At which pressure does the lattice parameter c of LaAgO2 (P6_3/mmc) reach 11.902 Å, to within 0.020 Å? Calculations with LDA in CP2K are used to find out. Only the settings 0, 5, 10 and 20 GPa are available for calculation.

Starting at 0 GPa, we obtain 12.048 Å. The value so far is too high. Since pressure usually shortens the lattice parameters, the next setting to try is 10 GPa, which gives 11.854 Å. Between 0 GPa and 10 GPa the value passes through the target. A run at 5 GPa, within that range, gives 11.938 Å. The search ends without a setting that fits. Between 5 GPa and 10 GPa, which sit next to each other among the available settings, the results bracket 11.902 Å but both miss the tolerance. The nearer one is 5 GPa, giving 11.938 Å, and a straight-line estimate places the target at about 7.1 GPa.